At which strain along [001] under uniaxial stress does the volume per atom of NbP (I4_1md) reach 16.203 Å³, within 0.020 Å³? We answer this with optB88-vdW calculations in CP2K. The search is limited to -1.5, 0, +1.5 and +3 %. Runs at other settings are not possible.

A first calculation at 0 % returns 16.275 Å³. So far the result is too high. We know that stretching a crystal usually gives it more volume. This points to -1.5 %, which gives 16.164 Å³. No setting meets the target. -1.5 % and 0 % are neighbours, and the target of 16.203 Å³ lies between their results. Neither is within the tolerance. The closest is -1.5 %, with 16.164 Å³. A straight line between the two reaches 16.203 Å³ at about -1.0 %.